The aim is to find the strain along [001] under uniaxial stress at which TiPd3 (Cu3Au type) has a uniaxial stress of −2.929 GPa, to within 0.300 GPa. The runs use PBEsol in VASP 6.6.1. The available settings are -1.6, -0.8, +0.8 and +1.6 %, and no others.

We start at +0.8 % and get 1.509 GPa. So far the result is too high. We know that more stretching needs more tensile stress. That points to −0.8 %, which gives −1.472 GPa. Going by a straight line through the last two results, the target should be near −1.58 %. At −1.6 %, the nearest setting, we get −2.959 GPa. Good enough. The search is finished.

For reference, the full set of runs in the order they were done:

| strain (%) | uniaxial stress (GPa) |
|---|---|
| 0.8 | 1.509 |
| −0.8 | −1.472 |
| −1.6 | −2.959 |